The task is to pick, from 15 crystals of space group R-3m, a crystal with a volume per atom of 12.55 Å³ within 0.80 Å³. We calculate the volume per atom with PET-OMat-S in UPET, one candidate at a time. The mean atomic mass of each candidate is already known and is listed below.

| candidate | mean atomic mass (u) |
|---|---|
| TiAlC2 | 25 |
| KLaS2 | 61 |
| Li2VCo3O8 | 26 |
| Zr2HC | 49 |
| ZnPb3S4 | 102 |
| HgPb3S4 | 119 |
| HfNb6N7 | 60 |
| YInP2 | 66 |
| LiAl2AuPd4 | 85 |
| AgBiO2 | 87 |
| Cs2ZrFe3F12 | 42 |
| K5AuSb2 | 79 |
| KBiO2 | 70 |
| Al3Co2 | 40 |
| Sn2SeS | 87 |

Earlier results help here. Among crystals of space group R-3m, those whose mean atomic mass is higher mostly have a volume per atom that is larger, and this guides the choice.

The first candidate is Li2VCo3O8, and its volume per atom comes out as 9.45 Å³. That falls short, so a crystal with a higher mean atomic mass is next. For Al3Co2, with a mean atomic mass of 40 u, we find 13.12 Å³. The result agrees with 12.55 Å³ within the tolerance, so this is the crystal that was sought.